### Search among crystals that contain sodium for a wanted bulk modulus

One candidate at a time, the bulk modulus is calculated with MACE-MPA-0 in MACE 0.3.16 until one of 10 crystals that contain sodium gives 35.1 GPa within 1.0 GPa.

Candidates and their mean nearest-neighbour distance from prior calculations:

| candidate | structure | mean nearest-neighbour distance (Å) |
|---|---|---|
| Na2HgSiO4 | C222_1 | 1.889 |
| NaLiAg2O2 | C2/c | 2.116 |
| NaCd3 | Fm-3m | 3.117 |
| Na2ZrMoO6 | R3 | 2.052 |
| NaHfCu3Se4 | P-43m | 2.543 |
| Na4BiSb3Se8 | R-3m | 2.956 |
| BaNaCuO2 | C2/c | 2.090 |
| Na3TaH6O7 | R3 | 1.478 |
| Na2Pt4Se3S3 | Cm | 2.502 |
| NaGa2Cd | Heusler | 3.041 |

Guide for the search: in crystals that contain sodium, earlier results pair a larger mean nearest-neighbour distance mostly with a lower bulk modulus.

For NaCd3, calculated first, the result is 27.6 GPa.

A smaller mean nearest-neighbour distance should raise the result. Candidate NaGa2Cd (3.041 Å) gives 33.0 GPa.

Being below the target, this result points to a crystal with a smaller mean nearest-neighbour distance. Na4BiSb3Se8, whose mean nearest-neighbour distance is 2.956 Å, gives 34.7 GPa.

With 34.7 GPa, Na4BiSb3Se8 meets the target. Runs made: three runs.